**Finding a crystal with a given ionisation energy among films with (10-10) faces**

Using VASP 6.6.1 with PBEsol, we calculate the ionisation energy of 8 films with (10-10) faces one at a time, until one reaches 4.39 eV within 0.05 eV. From earlier calculations, the band gap of every candidate is already known:

| candidate | crystal structure | film | band gap (eV) |
|---|---|---|---|
| Li3N(10-10) | P6/mmm | 15.6 Å | 0.92 |
| Sn(10-10) | P6_3/mmc | 11.9 Å, H-capped | 0.21 |
| AlN(10-10) | wurtzite | 8.1 Å | 2.58 |
| CdTe(10-10) | P3_121 | 5.2 Å | 1.21 |
| Ga5InAs6(10-10) | P31m | 18.2 Å | 0.77 |
| Ga3SbAs2(10-10) | – | 10 Å, Sb at the surface | 0.20 |
| SnPb2Te2Se(10-10) | P-3m1 | 7.7 Å | 0.55 |
| SiSn(10-10) | P-3m1 | 7.3 Å, H-capped | 0.89 |

Guiding the search is a trend seen earlier in films with (10-10) faces, whose members with a larger band gap mostly show a higher ionisation energy.

For CdTe(10-10), the first candidate, the result is 5.35 eV. The value lies above the target. Next is SnPb2Te2Se(10-10), whose band gap of 0.55 eV is smaller, and it gives 4.80 eV. Above target, so we choose a smaller band gap. Ga3SbAs2(10-10) (0.20 eV) gives 4.16 eV. The linear estimate from the last two results is a band gap of about 0.33 eV. Sn(10-10), with 0.21 eV, is nearest among those left and gives 4.42 eV. This crystal is the one sought, so the search ends after four runs.